Which of 13 crystals of space group P2_1/m has a minimum direct gap of 4.62 eV, within 0.20 eV? The minimum direct gap is calculated with PBE in VASP, one candidate at a time. Each candidate's mean atomic mass is known beforehand:

| candidate | mean atomic mass (u) |
|---|---|
| Si3Ge | 39.2 |
| Na2ScPCO7 | 20.5 |
| Sn2PbTe2Se | 129.8 |
| HfTiS4 | 59.1 |
| K2Ge2Se5 | 68.7 |
| LaBO3 | 39.5 |
| RbPH2O4 | 22.8 |
| ZrHfO4 | 55.6 |
| ZrHfSe4 | 97.6 |
| WMoO6 | 47.0 |
| LaLuSe3 | 110.2 |
| ZrHfS4 | 66.3 |
| Cs6InAs3 | 113.7 |

In previous results for crystals of space group P2_1/m, the minimum direct gap is mostly smaller when the mean atomic mass is higher. That trend guides which candidate to try.

1. The search begins with HfTiS4, whose minimum direct gap is 0.62 eV.
2. Since the value lies below the target, we take Na2ScPCO7, whose mean atomic mass is lower at 20.5 u. Its result is 4.48 eV.

That matches the target 4.62 eV within the tolerance, and the search ends after two runs.